We sought the biaxial strain in the (0001) plane at which the density of AlGaAsN (P3m1) reaches 4.97 g/cm³, within 0.01 g/cm³. The density was calculated with LDA in SIESTA. Only -3, -2, -1 and 0 % are available as settings for the runs.

At 0 %, the result is 4.75 g/cm³. It is known that stretching a crystal usually lowers its density. The result so far was too low, so the next setting was −1 %. This gave 4.82 g/cm³. A straight line through the last two runs reaches the target at about −3.1 %. The nearest available setting is −3 %, which gives 4.97 g/cm³. This meets the target within the tolerance. The search required three runs.